Matching a target effective electron mass within crystals of space group P-3m1

An effective electron mass of 0.342 mₑ, within 0.030 mₑ, is sought among 11 crystals of space group P-3m1. The effective electron mass of each candidate is obtained separately from a PBE calculation in the unnamed plane-wave code. The following table gives, for each candidate, the band gap obtained in earlier calculations.

```
candidate	band gap (eV)
Sr3MgNb2O9	2.808
Zr2TiO6	1.918
LuInCu2O4	0.527
GaInCu2O4	0.335
YIn2N3	0.747
Li2GaInO4	2.048
Sr3Nb2CdO9	2.979
Cs2TlPb3I9	1.524
Mg2PbSe2S	1.088
ScGaAu2S4	0.811
Sc2O3	3.425
```

Within crystals of space group P-3m1, previous results suggest that a larger band gap usually comes with a larger effective electron mass, so the band gap serves as a guide.

The first candidate is YIn2N3, with a calculated effective electron mass of 0.116 mₑ. The value is too low, which points to a larger band gap. The next choice, Mg2PbSe2S at 1.088 eV, yields 0.327 mₑ. With this the result falls inside the tolerance, which identifies the crystal that was looked for.